This section finds the pressure that gives GeSn2C (P-4m2) a density of 6.074 g/cm³, within 0.020 g/cm³. All runs used PBE as implemented in VASP. Only 0, 2, 4 and 6 GPa are available as settings for the runs.

The run at 0 GPa gives 5.921 g/cm³. It is known that pressure raises the density. The result so far was too low, so the next setting was 2 GPa. This gave 6.085 g/cm³. This lies within the tolerance, which ends the search after two runs.